The task is to find the uniaxial strain along z that brings the pressure of AlN (wurtzite) to 2.8 GPa, within 0.2 GPa. Each run is a calculation with PBEsol in the unnamed plane-wave code. The calculations are limited to the settings -3, -1.8, -1.2 and −0.6 %.

At −1.2 %, the calculation gives 2.3 GPa.

Physics helps here: stretching a crystal lowers the pressure in it. The current value is too low. So we move to −1.8 %. Its result is 3.5 GPa. The settings −1.8 % and −1.2 % are neighbours. The target 2.8 GPa lies between their results. Neither result is within the tolerance, however. The closer of the two is −1.2 %, with 2.3 GPa. A straight line between the two results reaches the target at about −1.45 %.